# Target band gap of Sc2GaInO6 (R3): determination of the strain along [1-100] under uniaxial stress

The strain along [1-100] under uniaxial stress is sought at which Sc2GaInO6 (R3) has a band gap of 4.57 eV within 0.01 eV. Each run is an HSE03 calculation in the unnamed code. The crystal structures were relaxed beforehand with r2SCAN. The choice of setting is restricted to -1.5, 0, +1.5 and +3 %.

A first run at 0 % yields 4.69 eV.

The value is too high. With only one run, the direction is unknown, so -1.5 % is tried next and gives 4.72 eV.

The change went the wrong way. At +3 %, on the other side, the result is 4.57 eV.

The result is within the tolerance, so the search stops here, after three runs.